Candidates: 13 crystals of space group Pm. Wanted: a volume per atom of 13.7 Å³, tolerance 0.8 Å³. The volume per atom is computed candidate by candidate with r2SCAN in VASP.

Each candidate's mean atomic mass is known in advance:

| candidate | mean atomic mass (u) |
|---|---|
| Bi2Sb2Te3Se3 | 128.12 |
| AlGaTl4Sb6 | 137.07 |
| B12BiSb2As3P6 | 41.37 |
| In3Tl5C6 | 102.74 |
| TiTaNbVO8 | 41.72 |
| Al3InSbN3 | 44.94 |
| Ti2Co3PtSi2 | 65.47 |
| Y4AlGaSb6 | 98.57 |
| ZrNbPd2Si4 | 63.66 |
| MgCdSn2O4 | 54.77 |
| Y3GaN4 | 49.06 |
| Zr2BiAs3S12 | 55.61 |
| ZrTi6PtSi8 | 49.89 |

Earlier results for crystals of space group Pm show a trend. Those with a higher mean atomic mass mostly have a larger volume per atom. This guides the choice of the next candidate. First: Al3InSbN3. Result: 16.7 Å³. The result is above the target. B12BiSb2As3P6 has a lower mean atomic mass (41.37 u) and is tried next. It gives 13.7 Å³. This is the crystal the search was for. The search ends.